## Which strain along [100] under uniaxial stress gives SiGe2Sn (Pmm2) the wanted volume per atom

Question: at which strain along [100] under uniaxial stress does the volume per atom of SiGe2Sn (Pmm2) reach 24.70 Å³, within 0.02 Å³? Answered by calculations with r2SCAN in GPAW. Settings that can be run are limited to -2.4, -1.6, -0.8 and 0 %.

At 0 % the first run gives 24.93 Å³. With the value too high, -0.8 % is taken next, since stretching a crystal usually gives it more volume. Obtained: 24.80 Å³. From a linear estimate through the last two points, the target lies at about -1.42 %. The nearest setting available is -1.6 %, which gives 24.70 Å³. The target was 24.70 Å³, and this result is within tolerance. Done.